**A screen of crystals with the half-Heusler structure that contain arsenic for a target density**

This entry searches 12 crystals with the half-Heusler structure that contain arsenic for a density of 8.4 g/cm³. A deviation of 0.2 g/cm³ is accepted. Each candidate is calculated in turn with r2SCAN in VASP.

The following table lists each candidate with its mean atomic mass.

```
candidate  mean atomic mass (u)
NiSiAs                     53.9
HfRhAs                    118.8
TiIrAs                    105.0
LiZnAs                     49.1
ZrRhAs                     89.7
ZrIrAs                    119.5
YPtAs                     119.6
VNiAs                      61.5
LiMgAs                     35.4
MnPtAs                    108.3
TiRhAs                     75.2
ZnAuAs                    112.4
```

The choice of candidate follows a rule for crystals with the half-Heusler structure that contain arsenic. In earlier results, a higher mean atomic mass mostly came with a higher density.

The search starts with TiRhAs. The result is 7.4 g/cm³. The target is higher. Hence TiIrAs is tried, whose mean atomic mass is higher at 105.0 u. Its value is 10.2 g/cm³. The linear estimate from the last two results is a mean atomic mass of roughly 85.8 u. ZrRhAs, with 89.7 u, is the closest of those left, and its result is 8.0 g/cm³. No match was found. For the wanted crystal, the mean atomic mass should lie between 89.7 u and 105.0 u. This follows from the results so far and from the rule that guided the search. No candidate left untried falls between these values. The result nearest to this range was that of ZrRhAs, at 8.0 g/cm³.